We want to find the thickness of a film with (100) faces at which SiO2 (rutile) has an ionisation energy of 8.90 eV, to within 0.01 eV. The calculations use MS2 in VASP. Before these calculations, the crystal structures were relaxed with a different method, PBE. Only the settings 4.2, 6.4, 8.5 and 10.6 Å can actually be computed here.

The first run, at 6.4 Å, gives 8.98 eV. This lies above the target. To see which way the value moves, we run at 8.5 Å as well and get 8.95 eV. Still short of the target, so we push on to 10.6 Å, which gives 8.90 eV. This lands close enough to 8.90 eV, and we stop.

For reference, every run from this section is collected in the following table, from first to last.

\begin{tabular}{lr}
\hline
thickness (Å) & ionisation energy (eV) \\
\hline
6.4 & 8.98 \\
8.5 & 8.95 \\
10.6 & 8.90 \\
\hline
\end{tabular}